The question here is which biaxial strain in the (001) plane brings the density of Al3In2As4P (Imm2) to 4.339 g/cm³, with a tolerance of 0.005 g/cm³. The runs were done with PBEsol in VASP 6.6.1. Only the settings 0, +1, +2 and +3 % are available for runs.

We start at 0 % and obtain 4.375 g/cm³. The current result is too high. We know that stretching a crystal usually lowers its density, so we move to +2 %, and the value there is 4.301 g/cm³.

A linear estimate from the last two runs puts the target near +1.0 %. We run at +1 %, the closest setting available, and get 4.337 g/cm³. The result lies within the tolerance, and the search is done after three runs.